**Finding the pressure that gives YTaO4 (P2/c) the wanted mean nearest-neighbour distance**

We want the pressure that brings the mean nearest-neighbour distance of YTaO4 (P2/c) to 1.9813 Å, allowing 0.0007 Å either way. Calculations with PBE in VASP settle this. The workflow supports runs at 0, 2.5, 5 and 7.5 GPa and at no other settings.

At 0 GPa, the first run gives 1.9909 Å. With the value too high at this point, the physics helps: pressure usually brings the atoms closer together. Following that, the next setting is 2.5 GPa, which gave 1.9861 Å. The linear estimate from the last two runs is about 5.0 GPa. The nearest setting we can use is 5 GPa, and it gives 1.9814 Å. This is close enough to the target of 1.9813 Å, and the search ends after three runs.